This section determines, by PBEsol calculations in SIESTA, the biaxial strain in the (001) plane that brings the effective hole mass of ZrTiO4 (Cmmm) to 1.835 mₑ within 0.010 mₑ. Before the calculations reported here, each structure was relaxed using PBE. Calculations are available only at the following settings: -2, -1, 0, +1 and +2 %.

The first run, at +2 %, gives 2.528 mₑ.

With +1 %, the next run gives 2.200 mₑ. This setting was chosen because the first run, made at the outermost available setting, gave a value above the target, which leaves settings on one side only.

The linear estimate based on the last two runs is -0.1 %. At 0 %, the nearest setting available, the result is 1.990 mₑ.

A straight line through the last two runs reaches the target at about -0.7 %. The nearest available setting is -1 %, which gives 1.864 mₑ.

The last step fell short of the target. A run further along, at -2 %, yields 1.831 mₑ.

The deviation from 1.835 mₑ is within the tolerance. The search is complete after five runs.